# Finding the pressure at which NiSi3P4 (I-42m) has the wanted lattice parameter a

We want to find the pressure at which the lattice parameter a of NiSi3P4 (I-42m) comes to 5.1820 Å, to within 0.0040 Å, using PBE calculations in GPAW. The setup allows runs at 0, 2, 4 and 6 GPa only, and nothing in between.

The first run, at 0 GPa, gives 5.2146 Å.

Our current value was too high. Physics helps here: pressure usually shortens the lattice parameters. That fixes the side of the next setting, 4 GPa, and the run there gave 5.1522 Å.

A linear estimate from the two most recent runs gives about 2.1 GPa. The nearest available setting is 2 GPa, which yields 5.1820 Å.

That result falls inside the tolerance, and the search ends after three runs.

The runs described so far are summarised below, in the order in which we made them.

```
pressure (GPa)   a (Å)
0               5.2146
4               5.1522
2               5.1820
```